The minimum direct gap of ZnGeN2 (Pna2_1) should reach 1.10 eV, within 0.03 eV. The thickness of a film with (100) faces needed for this is found from PBE calculations in Quantum ESPRESSO. Calculations are available only at the following settings: 5.5, 8.3, 11 and 13.8 Å.

The search begins at 13.8 Å, with a result of 0.95 eV. Since the first run sat at the edge of the available settings and fell short, the next run uses 11 Å from the remaining side. The result is 0.98 eV. Moving further in the same direction, the run at 5.5 Å gives 1.47 eV. The runs at 5.5 Å and 11 Å lie on either side of the target. At 8.3 Å, in between, the value is 1.10 eV. The result meets the target of 1.10 eV within the tolerance, so no further run is needed. The search took four runs.